**Selecting from crystals of four elements by band gap**

A band gap of 1.0 eV, within 0.2 eV, is sought among 11 crystals of four elements, calculating the candidates one by one with PBE in CP2K. The calculations start from structures relaxed earlier with r2SCAN. For all candidates, the mean atomic mass is known in advance:

```
candidate    structure  mean atomic mass (u)
KBa4Sb3O        I4/mcm                   108
NbW4MoC6            Cm                    83
HfWCN             P3m1                    97
LaLu2AlO6           R3                    61
Y2TiSiO7            Cm                    33
AlGaInAs3           Pm                    73
TaAlRhRu          P4mm                   103
ZrHfTi2O8         Pmm2                    41
Mg3Pb3Se4S2       P4mm                    90
SiGeSnS6            Cc                    46
LaYH6O6            P-6                    24
```

Earlier results for crystals of four elements show that those with a higher mean atomic mass mostly have a smaller band gap. The choice of candidate follows this rule.

Starting with SiGeSnS6, the result is 1.8 eV. Since the result lies above the target, the next candidate should have a higher mean atomic mass. The choice is LaLu2AlO6 (61 u), giving 3.9 eV. For LaLu2AlO6, the result departs from the target despite the rule of thumb. The mean atomic mass is evidently not the only factor, and the search proceeds. Since the result is too high, KBa4Sb3O is taken next, with its higher mean atomic mass of 108 u. It gives 1.0 eV. This crystal matches the target, and the search ends here.